# Finding the biaxial strain in the (0001) plane at which Ta4RuS8 (P-3m1) reaches a given density

The task is to determine at which biaxial strain in the (0001) plane the density of Ta4RuS8 (P-3m1) comes to 7.902 g/cm³ within 0.040 g/cm³. Each run is a PBE+D3(BJ) calculation in GPAW. In this exercise the calculations can be carried out only at the settings -1.5, 0, +1.5 and +3 %, so the answer must be chosen from among these values.

Starting at +3 %, we find 7.617 g/cm³. At this stage the value is too low. It is known that stretching a crystal usually lowers its density, and so the setting +1.5 % should bring the value closer to the target. The run gives 7.787 g/cm³.

A linear estimate from the last two points puts the target at roughly +0.5 %, so the next run is at 0 %, the nearest setting we can use. It yields 7.968 g/cm³. The settings 0 % and +1.5 % are neighbours among those available, and the target of 7.902 g/cm³ lies between their results, yet neither result falls within the tolerance. The closer of the two is 0 %, with 7.968 g/cm³. A straight line drawn between the two results would reach the target at about +0.5 %.